**Dependence of the density of BiSCl (Pnma) on strain along [001] under uniaxial stress**

For BiSCl (Pnma), the strain along [001] under uniaxial stress is adjusted until the calculated density lies within 0.004 g/cm³ of 5.999 g/cm³. All runs use PBE+D3(BJ) in VASP. Runs can be performed at 0, +1.5, +3 and +4.5 %, and at no other setting.

The first run, at 0 %, gives 6.054 g/cm³. It is known that stretching a crystal usually lowers its density. With the present value too high, the next run uses +1.5 % and gives 6.026 g/cm³.

Assuming a straight line through the last two results, the target lies near +2.9 %. The run is made at the closest available setting, +3 %, and gives 5.997 g/cm³. The tolerance is met, and no further runs are needed. The search took three runs.